**Finding the strain along [110] under uniaxial stress that gives La2AsN (P4/mmm) a chosen density**

The task is to find the strain along [110] under uniaxial stress at which La2AsN (P4/mmm) has a density of 6.15 g/cm³, give or take 0.01 g/cm³. We use r2SCAN+D3(BJ) in VASP and try one setting after another. Only -1.2, 0, +1.2 and +2.4 % are available as settings for the runs, and any answer must be chosen from among them.

A first run at -1.2 % gives us 6.30 g/cm³.

With a value that is too high, we can use what physics tells us to pick the next setting. In this case stretching a crystal usually lowers its density, which points toward 0 %, and that setting gives 6.25 g/cm³.

A straight line through the last two runs reaches the target at about +2.4 %. The nearest setting available is +2.4 %, and it gives 6.15 g/cm³.

This is close enough to 6.15 g/cm³ to count as a match, so no further runs are needed. In total we made three runs.

It helps to see the runs side by side, so the table that follows collects them in the order we ran them.

| strain (%) | density (g/cm³) |
|---|---|
| -1.2 | 6.30 |
| 0 | 6.25 |
| 2.4 | 6.15 |